Matching the mean nearest-neighbour distance of Ir (fcc) to a target through the pressure

Using UPET and PET-OMAD-S, we sought the pressure at which the mean nearest-neighbour distance of Ir (fcc) comes to 2.6862 Å, with a tolerance of 0.0020 Å. The calculations are limited to 0, 5, 10 and 15 GPa.

The run at 0 GPa comes first and gives 2.7075 Å. The value so far is too high. Since pressure usually brings the atoms closer together, the next setting is 10 GPa, which gives 2.6861 Å. The target, 2.6862 Å, is met within tolerance, and the search ends. Exactly 2.6862 Å would follow at roughly 9.95 GPa, interpolated between runs.